The maximum zone-centre phonon frequency without LO shift of LaScAl2O6 (Imm2) depends on the pressure. We look for the setting that gives 761.66 cm⁻¹, within 2.00 cm⁻¹. Each run uses PBEsol in VASP 6.6.1. We restrict the search to the settings we can compute, which are 0, 1.5, 3 and 4.5 GPa.

At 0 GPa the calculation gives 748.32 cm⁻¹.

With the first run placed at the extreme end of the range and its result too low, the search could only move in one direction. 3 GPa was therefore tried next, giving 765.25 cm⁻¹.

The results at 0 GPa and 3 GPa bracket the target. The next run, at 1.5 GPa, lies between them and yields 756.89 cm⁻¹.

No setting meets the target of 761.66 cm⁻¹. The settings 1.5 GPa and 3 GPa are neighbours, and the target lies between their results. Neither result falls within the tolerance. The closest is 3 GPa, with 765.25 cm⁻¹. A straight line between the two results reaches 761.66 cm⁻¹ at about 2.4 GPa.